Target: a density of states near the Fermi level of 1.12 states/eV per atom, within 0.03 states/eV per atom, for one of 11 films that contain ruthenium. Calculations are done one at a time with r2SCAN in the unnamed plane-wave code.

The table below gives the mean nearest-neighbour distance of the candidates as found in earlier calculations.

| candidate | crystal structure | film | mean nearest-neighbour distance (Å) |
|---|---|---|---|
| Al3CoRhRu(010) | Amm2 | 4.1 Å | 2.4915 |
| LaRu2As2(100) | I4/mmm | 8.4 Å | 2.5381 |
| Al5CoRu4(110) | P4/mmm | 8.3 Å | 2.5282 |
| Nb7Ru(100) | I4/mmm | 6.9 Å | 2.7582 |
| TiRuO4(010) | Cmmm | 9.9 Å | 1.9102 |
| RuB2(100) | Pmmn | 14.2 Å | 1.9054 |
| RuSi(110) | CsCl type | 6.1 Å | 2.4854 |
| V2Ru3Ge2(11-20) | R3m | 4.1 Å | 2.3675 |
| Al2CoRu(110) | Heusler | 4.2 Å | 2.4762 |
| RuO3(11-20) | P6_322 | 4.7 Å | 1.7475 |
| Sc3RuC4(100) | Immm | 8.2 Å | 1.8514 |

For films that contain ruthenium, earlier results link a larger mean nearest-neighbour distance with a higher density of states near the Fermi level in most cases. Candidates are picked with this in mind.

Starting with Al3CoRhRu(010), the density of states near the Fermi level comes out at 0.88 states/eV per atom. The result lies below the target. The next candidate therefore has a larger mean nearest-neighbour distance: Nb7Ru(100), at 2.7582 Å, which gives 1.13 states/eV per atom. Match found. The search ends with this crystal.